One at a time, 14 crystals that contain germanium are examined with r2SCAN in VASP to find a crystal whose density comes to 6.07 g/cm³, within 0.20 g/cm³. The table below gives the known mean atomic mass of every candidate.

| candidate | structure | mean atomic mass (u) |
|---|---|---|
| Ge2TeS | R-3m | 76.23 |
| GeSn3C2 | Cm | 75.46 |
| Hf2SiGeO8 | C2/m | 48.81 |
| ZnBeGeSnP4 | Aem2 | 48.70 |
| TaAlSiGeO8 | I-4m2 | 36.39 |
| CrGe2SeS2 | Immm | 56.72 |
| Ni4GeSn | P-6m2 | 71.02 |
| Pd4Pt2Ge3 | Amm2 | 114.86 |
| Ge2SnTe2Se | P-3m1 | 99.69 |
| Ge3PbTe4 | Pm-3m | 116.94 |
| Si4GeC3 | Pmm2 | 27.63 |
| La2InAu2Ge | P3m1 | 143.20 |
| Zn2GePb2O8 | C2/m | 57.37 |
| Ga4GeSb2Te | Fmm2 | 90.33 |

Previous results for crystals that contain germanium reveal that the mean atomic mass and the density tend to rise together, those with a higher mean atomic mass mostly having a higher density. This helps to narrow the search. For La2InAu2Ge, the first crystal examined, the result is 9.41 g/cm³. With the value above the target, Ge2SnTe2Se is chosen for its lower mean atomic mass of 99.69 u. Its result is 6.18 g/cm³. With this value close to 6.07 g/cm³, the search has found its crystal after two runs.